The task is to find which of 10 crystals of space group I4/mmm has an elastic constant C44 of 83.8 GPa, within 4.0 GPa. The elastic constant C44 is calculated for one candidate at a time, with MACE-MPA-0 in MACE. Earlier calculations provide the volume per atom for each of the candidates, which we collect in the table below.

```
candidate   volume per atom (Å³)
Rb5Sr2As3                   39.5
Pd8Mo                       15.4
LiPt8                       15.2
Cu2Ir                       12.9
Cs5Sr2As3                   42.3
Ca2ZnCl2O2                  16.7
Co8Pt                       11.5
K5Sr2As3                    35.9
ZrTi2Si2                    16.6
InCd2AsO2                   18.2
```

Among crystals of space group I4/mmm, a larger volume per atom has mostly gone together with a lower elastic constant C44 in earlier results. This trend, which we apply only within crystals of space group I4/mmm, guides our choice.

Beginning with LiPt8, we find an elastic constant C44 of 92.3 GPa. The result is too high, so we pick ZrTi2Si2, which has a larger volume per atom of 16.6 Å³. Its calculation gives 84.5 GPa. The search is thus finished after two runs, since this crystal is the one we set out to find.